Using LAK in VASP, the Fermi velocity was computed candidate by candidate to find, among 10 crystals that contain selenium, one at 4.474 ×10⁵ m/s within 0.100 ×10⁵ m/s. The geometries were taken from an earlier relaxation with r2SCAN.

Each candidate is listed below together with its known mean atomic mass.

\begin{tabular}{lrr}
\hline
candidate & structure & mean atomic mass (u) \\
\hline
V2SeS & Imm2 & 53 \\
TlAuSe2 & I-4m2 & 140 \\
InAuTeSe & R3m & 130 \\
AgAuSeS & R3m & 104 \\
HgCdSe2 & P4/mmm & 118 \\
AuSbTeSe & R3m & 131 \\
Ti2SeS & Imm2 & 52 \\
AuBiTeSe & R3m & 153 \\
Hg2SeS & R-3m & 128 \\
LiMoSe2 & R-3m & 65 \\
\hline
\end{tabular}

Among crystals that contain selenium, a higher mean atomic mass had mostly gone with a higher Fermi velocity in earlier results, and this was used to select the next candidate.

First, 5.150 ×10⁵ m/s was obtained for HgCdSe2. Since the value exceeded the target, the next candidate was chosen with a lower mean atomic mass. The calculation for AgAuSeS (104 u) yielded 4.585 ×10⁵ m/s. As the result was too high, LiMoSe2 followed, with a lower mean atomic mass of 65 u. It gave 3.177 ×10⁵ m/s. The search terminated after three runs without identifying the wanted crystal. Its mean atomic mass was constrained by the results and the guiding rule to lie between 65 u and 104 u, yet the untried candidates all lay outside this range. The result closest to it was 4.585 ×10⁵ m/s, obtained for AgAuSeS.